**Which of the sheets that contain nitrogen has the electron affinity I was after**

Here the goal is an electron affinity of 1.731 eV, to within 0.100 eV, among 8 sheets that contain nitrogen. I did the calculations one by one with LDA in GPAW.

The table below lists the band gap of every candidate, as known from earlier calculations.

| candidate | form | band gap (eV) |
|---|---|---|
| BN | 2 layers | 4.3 |
| B3P2N | 2 layers | 0.2 |
| AlN | single layer | 3.0 |
| AlB3N4 | single layer | 4.2 |
| AlBN2 | single layer | 3.3 |
| B2PN | single layer | 1.6 |
| Al3BN4 | single layer | 3.0 |
| ZrHfI2N2 | single layer | 0.7 |

Earlier results for sheets that contain nitrogen suggest that the electron affinity is mostly smaller when the band gap is larger. That guided my choice.

The first run, on AlN, gives 2.627 eV.

This is too high, so a crystal with a larger band gap is next: BN, with 4.3 eV. It gives 1.816 eV.

This is the one, and the search ends here.